Matching a target formation energy within crystals of space group P-3m1

Sought is a crystal among 15 crystals of space group P-3m1 whose formation energy lies within 0.06 eV/atom of −0.35 eV/atom. Calculations use PBEsol in Quantum ESPRESSO, one candidate after another. The mean nearest-neighbour distance of each candidate is known from earlier calculations:

| candidate | mean nearest-neighbour distance (Å) |
|---|---|
| Sc2Ga3InN6 | 2.170 |
| Y3Ag2Ir | 2.992 |
| YScAl2O6 | 1.919 |
| Pd2Pt | 2.740 |
| Al3NiRh2 | 2.528 |
| Li5In4 | 2.856 |
| Cs4AuRhC4 | 2.222 |
| GaIn3Cu4O8 | 1.904 |
| Hg6Te5Se | 2.960 |
| TaNb2C3 | 2.216 |
| Li2ZrN2 | 2.104 |
| Al2PbC2 | 2.208 |
| TiNbCrN3 | 2.095 |
| SrZn2As2 | 2.636 |
| CrCuTe2 | 2.749 |

Earlier results for crystals of space group P-3m1 show that those with a larger mean nearest-neighbour distance mostly have a higher formation energy. This guides the choice of the next candidate.

Starting with Hg6Te5Se, the result is −0.06 eV/atom.

To bring the value down, Li5In4 is taken next, since its mean nearest-neighbour distance is smaller (2.856 Å). The result is −0.33 eV/atom.

That matches the target of −0.35 eV/atom, and the search stops after two runs.